The density of states near the Fermi level of films that contain titanium and the search for a target value

This part of the report searches 15 films that contain titanium for one with a density of states near the Fermi level of 1.5 states/eV per atom, within 0.1 states/eV per atom, and the density of states near the Fermi level of each candidate is calculated in turn with PBE in Quantum ESPRESSO.

The mean nearest-neighbour distance of each candidate is already known from earlier calculations and is listed in the table below.

```
candidate         crystal structure                     film  mean nearest-neighbour distance (Å)
HfTiN(100)                   Pmn2_1                    6.3 Å                               2.0398
TiAu3(100)                   I4/mmm                    8.5 Å                               2.7781
TiNbRu2(110)                      –   9 Å, Nb at the surface                               2.6156
Ti2CN(11-20)                   R-3m                    7.6 Å                               2.0600
TiPtSiGe(100)                Pmn2_1                    7.2 Å                               2.5113
TiSi2(001)                     Cmcm                    5.4 Å                               2.4903
TiPd(110)                      Pmma                    9.6 Å                               2.6125
TiPdGe(10-10)                 P-62m                   15.4 Å                               2.5717
TiNb(0001)                        –   9 Å, Nb at the surface                               2.9108
Ti4InSbC2(11-20)              P-6m2                    6.4 Å                               2.2544
Ti4Ta(10-10)                      –  13 Å, Ta at the surface                               2.8102
Ti3Ta(10-10)                      –  11 Å, Ta at the surface                               2.6253
ZrTiNb2N4(010)                 C2/m                    4.7 Å                               2.0578
HfTiSi4(001)                      –   9 Å, Hf at the surface                               2.5846
TiWN2(10-10)                  P-3m1                    9.9 Å                               2.0549
```

The choice of candidates was guided by earlier results for films that contain titanium, which show that those with a larger mean nearest-neighbour distance mostly have a higher density of states near the Fermi level as well. The search begins with Ti4InSbC2(11-20), for which the calculation gives 0.6 states/eV per atom. Since the result is too low, I chose a crystal with a larger mean nearest-neighbour distance next, namely TiNb(0001) (2.9108 Å), and it gives 1.9 states/eV per atom. The last two results give a straight line that reaches the target at a mean nearest-neighbour distance of roughly 2.7088 Å, and TiAu3(100), whose mean nearest-neighbour distance of 2.7781 Å is nearest among those left, gives 0.7 states/eV per atom. A linear estimate from the last two results places the target near a mean nearest-neighbour distance of 2.8666 Å. Among the candidates left, Ti4Ta(10-10) is closest at 2.8102 Å, and its result is 1.4 states/eV per atom. This meets the target of 1.5 states/eV per atom within the tolerance, so the search ends with this crystal after four runs.